This search determined the strain along [100] under uniaxial stress at which the volume per atom of In7Sb4P3 (Imm2) equalled 31.754 Å³ within 0.010 Å³, using MACE-MPA-0 in MACE 0.3.16. The runs were restricted to the following settings: -0.5, 0, +0.5 and +1 %.

A first calculation at 0 % yielded 31.733 Å³.

It was known that stretching a crystal usually gives it more volume. As the value was too low, +0.5 % was chosen next, and it gave 31.788 Å³.

The search ended without a matching setting. Between 0 % and +0.5 %, which were adjacent, the results bracketed 31.754 Å³ without either lying within the tolerance. The nearest value, 31.733 Å³, belonged to 0 %. A straight line through both results crossed 31.754 Å³ near +0.19 %.